Tuning the volume per atom of B2SbAs (P-4m2) by biaxial strain in the (100) plane

At which biaxial strain in the (100) plane does the volume per atom of B2SbAs (P-4m2) reach 17.0 Å³, within 0.1 Å³? PET-OMat-S calculations in UPET 0.3.1 are used to find out. The accessible settings are limited to 0, +1, +2 and +3 %.

Starting from +1 % gives 16.4 Å³.

The current value is too low. It is known that stretching a crystal usually gives it more volume. Accordingly, +3 % comes next and yields 17.0 Å³.

This meets the target within the tolerance, which ends the search.